### Locating the shear strain between [001] and [010] that gives GaB4P5 (Cm) a chosen band gap

Target: a band gap of 0.314 eV for GaB4P5 (Cm), within 0.010 eV. The setting varied is shear strain between [001] and [010], and each run uses PBE in VASP 6.6.1. Runs can be performed only at 0, +1.2, +2.4 and +3.6 %.

The search starts at +2.4 %, which gives 0.397 eV. The value is too high. With only one run the direction is unknown, so a second run follows at +1.2 %, giving 0.473 eV. A linear estimate from the last two runs puts the target near +3.7 %. The closest setting available, +3.6 %, gives 0.313 eV. This is within the tolerance, so the search ends.